The question is at which strain along [010] under uniaxial stress the mean nearest-neighbour distance of GaIn5P6 (Pm) reaches 2.484 Å, within 0.001 Å. It is answered by calculations with PET-OMat-S+D3(BJ) in UPET. At settings other than -4.5, -3, -1.5 and 0 %, no runs could be done.

The first run, at −1.5 %, gives 2.480 Å. The current result is too low, and stretching a crystal usually moves its atoms apart. This fixes the side on which the next setting is chosen. At 0 % the calculation gives 2.484 Å. This lies within the tolerance, and the search ends after two runs.